In this part I wanted to find out at which share of I replaced by Br the transverse speed of sound of NaI (rock salt) reaches 1.628 km/s, within 0.020 km/s. To answer this I ran calculations with PBEsol in VASP 6.6.1. The settings available to me were 0, 25, 50, 75 and 100 %, and no others.

At 75 %, where I began, the value came out as 1.822 km/s. Since the result was too high and a single run did not show the direction, I ran a second calculation at 50 %, which gave 1.707 km/s. From a linear estimate based on the last two runs, the target should be at about 33 %. I ran the closest available setting, 25 %, and got 1.629 km/s. That is close enough to the target of 1.628 km/s, and the search ended after three runs.